To locate the share of As replaced by Sb at which ZnAlAsSe (R3m) attains a band gap of 1.876 eV within 0.070 eV, we performed HSE06 calculations in the unnamed plane-wave code at several settings. Runs are available at 0, 33.3, 66.7 and 100 % and at no other setting.

We begin at 0 %, where the calculation yields 2.354 eV. With the first run placed at the outermost setting and its result above the target, every remaining candidate lies on one side. The next step is 66.7 %, and it gives 1.410 eV.

Fitting a straight line to the last two results suggests a setting of about 34 %. The run at 33.3 %, which is closest to this estimate, gives 1.875 eV. Since this falls inside the tolerance, the search ends, after three runs in total.